For Cd5TeSeS3 (Imm2), the pressure giving a mean nearest-neighbour distance of 2.5579 Å within 0.0050 Å is located with PBE calculations in VASP. Results can be obtained at 0, 2, 4, 6 and 8 GPa and at no intermediate or additional settings.

The first run, at 6 GPa, gives 2.5358 Å.

It is known that pressure usually brings the atoms closer together. With the current value too low, 2 GPa was therefore chosen next, and 2.5890 Å was obtained.

The linear estimate based on the last two runs is 4.3 GPa. Taking the nearest available setting, 4 GPa, yields 2.5604 Å.

Since the target is reached within the tolerance, the search is complete.